Finding the pressure that gives Si2SnO6 (C2) a chosen effective electron mass

Which pressure brings the effective electron mass of Si2SnO6 (C2) to 0.506 mₑ, give or take 0.005 mₑ? Runs with PBE in GPAW settle it. The available runs cover 0, 3, 6 and 9 GPa and nothing in between.

The first run, at 0 GPa, gives 0.608 mₑ. The search began at one boundary of the settings, where the value proved too high. Moving to the only side left, it tries 3 GPa and finds 0.565 mₑ. Treating the change between the last two runs as linear, we expect the target near 7.1 GPa. The run at 6 GPa, the nearest available, gives 0.534 mₑ. A linear estimate based on the last two runs lands at about 8.7 GPa, so the next run uses 9 GPa, the nearest available setting. It gives 0.508 mₑ. This lies close enough to the target to end the search.

Here are all the runs from this search, in the order they were carried out.

| pressure (GPa) | electron mass (mₑ) |
|---|---|
| 0 | 0.608 |
| 3 | 0.565 |
| 6 | 0.534 |
| 9 | 0.508 |